Which strain along [0001] under uniaxial stress gives CaCN2 (R-3m) a minimum direct gap of 3.987 eV, within 0.020 eV? We find out by calculation with PBEsol in SIESTA. Runs are available only at 0, +1.5, +3 and +4.5 %.

The first run, at +4.5 %, gives 3.838 eV.

The first run used an extreme setting. Its value is too low. Only settings on one side remain. The next run uses +3 %. It gives 3.983 eV.

That result is close enough to the target of 3.987 eV. The search stops here.